## Screening crystals that contain tantalum for a chosen formation energy

Using HSE06 in the unnamed plane-wave code, we calculate the formation energy of 11 crystals that contain tantalum one at a time until we find one that reaches −0.96 eV/atom within 0.05 eV/atom. For each candidate the mean atomic mass is already known, as the following table shows.

| candidate | mean atomic mass (u) |
|---|---|
| Ta2WMoN4 (Amm2) | 87.2 |
| TiTa8NbMo2 (P-1) | 148.4 |
| Ta3WSi2 (Fmm2) | 130.5 |
| Ta2V2CN (P3m1) | 81.6 |
| Ta2V (I4/mmm) | 137.6 |
| HfTaGe (I4/mmm) | 144.0 |
| TaNbGe (I4/mmm) | 115.5 |
| TaNbN2 (Pmma) | 75.5 |
| Ta2Al3Co (R-3m) | 83.6 |
| Zr3TaC4 (Cmmm) | 62.8 |
| Mg2TaO3 (Immm) | 46.3 |

Since earlier results for crystals that contain tantalum mostly pair a higher mean atomic mass with a higher formation energy, we can use the mean atomic mass to steer the search among these candidates.

1. The search opens with Mg2TaO3, whose calculated formation energy is −2.00 eV/atom.
2. As the last result is too low, we pick TaNbGe, whose mean atomic mass of 115.5 u is higher, and find −0.42 eV/atom.
3. A straight line through the last two results puts the target at a mean atomic mass of about 91.8 u. Of the crystals left, Ta2WMoN4 comes nearest, with 87.2 u, and it gives −0.72 eV/atom.
4. A linear estimate from the last two results places the target near a mean atomic mass of 64.6 u. Among those left, Zr3TaC4 comes closest with 62.8 u, and the calculation gives −0.99 eV/atom.

This crystal thus meets the target of −0.96 eV/atom within the tolerance, and the search is complete after four runs.